The task is to find, among 12 films that contain lead, one whose electron affinity is 2.91 eV within 0.05 eV. Calculations use r2SCAN+rVV10 in the unnamed code, one crystal at a time. Candidates and their band gap, known from earlier calculations:

| candidate | crystal structure | film | band gap (eV) |
|---|---|---|---|
| SnPb2Te2Se(10-10) | P-3m1 | 11.8 Å | 0.57 |
| Ca2PbO4(010) | Pbam | 19.8 Å | 1.99 |
| Pb3SeS2(010) | Immm | 9.0 Å | 1.14 |
| RbPb2AsBr2(11-20) | P-6m2 | 8.6 Å | 1.02 |
| PbTe(110) | rock salt | 18.1 Å | 0.98 |
| SnPb2Se3(11-20) | P-3m1 | 8.5 Å | 1.03 |
| CdPbTe2(11-20) | R-3m | 9.0 Å | 0.82 |
| PbS(001) | rock salt | 12.1 Å | 1.69 |
| K2Ge2Pb2O7(10-10) | P-3 | 15.0 Å | 2.87 |
| Ti3Pb2O8(110) | C2/m | 16.0 Å | 2.29 |
| Si3PbC4(11-20) | P3m1 | 8.1 Å | 0.38 |
| PbO2(010) | Pbcn | 14.8 Å | 0.42 |

The choice is guided by earlier results for films that contain lead: where the band gap is larger, the electron affinity is mostly smaller.

Calculated first, SnPb2Te2Se(10-10) has an electron affinity of 4.00 eV. That is too high, so a crystal with a larger band gap is next: SnPb2Se3(11-20), at 1.03 eV. It gives 3.48 eV. A linear estimate gives a band gap of about 1.53 eV. The closest remaining candidate is PbS(001), at 1.69 eV, with 2.94 eV. With this result the search is complete: this crystal meets 2.91 eV.